We want to find the pressure at which the mean nearest-neighbour distance of Al5GaAs3P3 (P3m1) comes to 2.3567 Å, to within 0.0020 Å, and use GFN1-xTB calculations in tblite for this purpose. We cannot choose the setting freely, because runs are possible only at 0, 1, 2 and 4 GPa.

The first run, at 2 GPa, gives 2.3740 Å. As pressure usually brings the atoms closer together, and the present value is too high, the search moves towards 4 GPa. With this setting we obtain 2.3554 Å.

This agrees with the target within the tolerance, which concludes the search. An interpolation between the runs suggests that the value would be exactly 2.3567 Å at about 3.86 GPa.